At what pressure does the entropy at 298 K of NiAs (NiAs type) come to 32.99 J/(K·mol of atoms), to within 0.10 J/(K·mol of atoms)? I looked for it with PET-OMAD-S, run in UPET. The settings available to me are 0, 2, 4 and 8 GPa, and nothing in between.

At 0 GPa, the first result is 34.20 J/(K·mol of atoms). My first run sat at the very end of the available settings. Its value came out too high. So the search can only move in one direction. I ran 2 GPa next. The result is 33.55 J/(K·mol of atoms).

Drawing a straight line through the last two points puts the target near 3.7 GPa. The nearest setting I can use is 4 GPa. It gives 32.92 J/(K·mol of atoms). That is within the tolerance, so the search stops here.